Among 13 crystals that contain niobium, a crystal with a mean nearest-neighbour distance of 2.564 Å, within 0.020 Å, is sought. Candidates are calculated one after the other with SevenNet-l3i5 in SevenNet. Known values of the mean atomic mass are available for every candidate, as listed here.

| candidate | structure | mean atomic mass (u) |
|---|---|---|
| TaNb2CN2 | I4mm | 68 |
| Nb4AsP3 | Pmm2 | 67 |
| NaNbBi2O6 | P4mm | 63 |
| SrCaNb2O6 | P4/mmm | 41 |
| NbVO4 | P-4m2 | 35 |
| HfNbF6 | Fm-3m | 48 |
| ZrNbP | Pnma | 72 |
| LaNbO4 | P-4m2 | 49 |
| Nb2AsP | Pc | 73 |
| Sr3NbInO7 | I4mm | 49 |
| TaNb3Ge4Bi2Sb2 | I4mm | 118 |
| HfNbSi2O8 | P2 | 38 |
| K3Ta2NbO9 | P4/mmm | 48 |

The selection is guided by a trend seen in earlier results for crystals that contain niobium: where the mean atomic mass is higher, the mean nearest-neighbour distance is mostly larger as well.

A first calculation was made for HfNbSi2O8, giving 1.832 Å. Since the result was too low, TaNb3Ge4Bi2Sb2 was chosen next for its higher mean atomic mass of 118 u. A value of 2.787 Å was obtained. The last result lies above the target, which points to a crystal with a lower mean atomic mass. Nb2AsP, at 73 u, produces 2.573 Å. This crystal is therefore taken to be the one sought, and the search is concluded after three runs.